Among 12 crystals that contain indium, one is wanted with a shear modulus of 11.7 GPa, give or take 2.0 GPa. The shear modulus comes from MACE-MPA-0 calculations in MACE 0.3.16, run for one candidate at a time. Earlier calculations already give the formation energy for every candidate, as listed here.

| candidate | structure | formation energy (eV/atom) |
|---|---|---|
| InCuSn2 | P4/mmm | 0.20 |
| In5CuO8 | F-43m | -1.51 |
| In8AsP7 | R3 | -0.09 |
| Ti12AlIn3N4 | Im-3m | -0.94 |
| In6Sb2P3N | P3m1 | 0.00 |
| Ga4InP5 | R3m | -0.37 |
| Sc2GaInO6 | P-3m1 | -2.63 |
| AlInAg2Te4 | I-4 | -0.36 |
| ScInN2 | P-4m2 | -0.79 |
| ScInSi2O7 | C2 | -2.86 |
| Hf2InFe4As | R-3m | -0.11 |
| In4As3P | P-43m | -0.24 |

Earlier results for crystals that contain indium show that those with a higher formation energy mostly have a lower shear modulus, which helps guide the choice.

1. First up is ScInSi2O7, with a result of 64.7 GPa.
2. That is too high, so the next candidate has a higher formation energy: AlInAg2Te4, with -0.36 eV/atom. It gives 12.8 GPa.

So this is the crystal in question, and the search stops after two runs.